## Searching sheets that contain sulfur for a wanted electron affinity

Among 14 sheets that contain sulfur, we looked for one with an electron affinity of 3.87 eV, within 0.06 eV. The electron affinity was calculated with r2SCAN+D3(BJ)-ATM in the unnamed code, candidate by candidate. The band gap of every candidate was already known from earlier calculations. Here they are.

```json
[
  {"candidate": "WSeS", "form": "single layer", "band gap (eV)": 1.841},
  {"candidate": "BiSbS3", "form": "3 layers", "band gap (eV)": 0.913},
  {"candidate": "GaS", "form": "4 layers", "band gap (eV)": 2.109},
  {"candidate": "TiS3", "form": "single layer", "band gap (eV)": 0.529},
  {"candidate": "MoSeS", "form": "single layer", "band gap (eV)": 1.675},
  {"candidate": "CaBiS2F", "form": "2 layers", "band gap (eV)": 0.822},
  {"candidate": "SnS2", "form": "single layer", "band gap (eV)": 1.969},
  {"candidate": "WS2", "form": "2 layers", "band gap (eV)": 1.504},
  {"candidate": "W2SeS3", "form": "2 layers", "band gap (eV)": 1.564},
  {"candidate": "ZrHfS4", "form": "single layer", "band gap (eV)": 1.543},
  {"candidate": "AlHSO", "form": "single layer", "band gap (eV)": 4.075},
  {"candidate": "V2Pd3S8", "form": "3 layers", "band gap (eV)": 1.328},
  {"candidate": "MoS2", "form": "single layer", "band gap (eV)": 1.750},
  {"candidate": "ZrS3", "form": "2 layers", "band gap (eV)": 1.487}
]
```

Earlier results for sheets that contain sulfur showed a pattern. Those with a larger band gap mostly had a smaller electron affinity. This guided the choice.

1. The search began with AlHSO, which gave 1.82 eV.
2. That was too low. So a crystal with a smaller band gap came next: GaS, with 2.109 eV. It gave 3.85 eV.

This crystal met the target of 3.87 eV. The search ended.